Crystals that contain tungsten: screening by formation energy

This record asks which of 10 crystals that contain tungsten has a formation energy of −0.9815 eV/atom, to within 0.0100 eV/atom. The formation energy is calculated for one candidate at a time with PBE+D3(BJ) in GPAW.

The candidates and their previously known mean atomic mass are listed here.

| candidate | structure | mean atomic mass (u) |
|---|---|---|
| TaW3S8 | Cm | 82.4 |
| WMoS4 | Cm | 68.0 |
| TaWS4 | P-6m2 | 82.2 |
| LiW3S6 | P-3m1 | 75.1 |
| NbVW2S8 | Pmm2 | 64.0 |
| VWTe2SeS | P3m1 | 100.2 |
| Hf2W2Se3S5 | P3m1 | 93.5 |
| V2WMoS8 | Pmm2 | 53.2 |
| Ta2W2Se7S | P3m1 | 109.5 |
| Re2W2SeS7 | P3m1 | 87.0 |

Among crystals that contain tungsten, a higher mean atomic mass has mostly gone with a higher formation energy in earlier results. The search used this as a guide.

1. A first calculation for Ta2W2Se7S returns −0.7143 eV/atom.
2. To bring the value down, a candidate with a lower mean atomic mass is needed. Re2W2SeS7, whose mean atomic mass is 87.0 u, gives −0.6487 eV/atom.
3. Contrary to the rule of thumb, Re2W2SeS7 ended up further from the target. Evidently mean atomic mass is not all that counts. The search goes on. With the result too high, the next choice is V2WMoS8, which has a lower mean atomic mass (53.2 u). The calculation gives −0.9792 eV/atom.

The search ends with this crystal, whose result is within the tolerance.